# Choice of the pressure for a given volume per atom of BP (zinc blende)

At which pressure does the volume per atom of BP (zinc blende) reach 10.58 Å³, within 0.05 Å³? We answer this with r2SCAN calculations in VASP. Only the settings 0, 5, 10 and 20 GPa can be used.

First run: 0 GPa, giving 11.63 Å³.

The value so far is too high. Since pressure lowers the volume per atom, the next setting is 5 GPa. It gives 11.32 Å³.

A straight line through the last two runs reaches the target at about 16.9 GPa. The nearest available setting is 20 GPa. It gives 10.55 Å³.

The target is met within the tolerance, and the search is complete.